This search uses PBEsol in Quantum ESPRESSO to find out at which biaxial strain in the (10-10) plane the band gap of GaIn3O6 (R32) comes to 1.208 eV, within 0.010 eV. Runs can be done only at 0, +0.75, +1.5 and +2.25 %, and at no other settings.

Run one is at 0 % and comes out at 1.327 eV. Run one used an extreme setting, and its value was too high. That leaves settings on one side only, and +1.5 % comes next, giving 1.202 eV. That falls within tolerance, which finishes the search in two runs.